The thickness of a hydrogen-capped film with (001) faces is varied until the calculated minimum direct gap of Ge (diamond) comes within 0.07 eV of 1.36 eV. All runs use PBE in CP2K 2026.2. Calculations can be carried out only at the following settings: 4.3, 7.2, 10.1 and 13 Å.

Starting at 10.1 Å, the calculation gives 0.90 eV.

With the value too low and the trend unknown, the next run is placed at 13 Å, giving 0.62 eV.

The last step went the wrong way, so the next run is made on the other side, at 4.3 Å. It gives 2.04 eV.

The target lies between the results at 4.3 Å and 10.1 Å, so the next run is made at 7.2 Å, between them. It gives 1.35 eV.

This satisfies the tolerance. In total the search comprised four runs.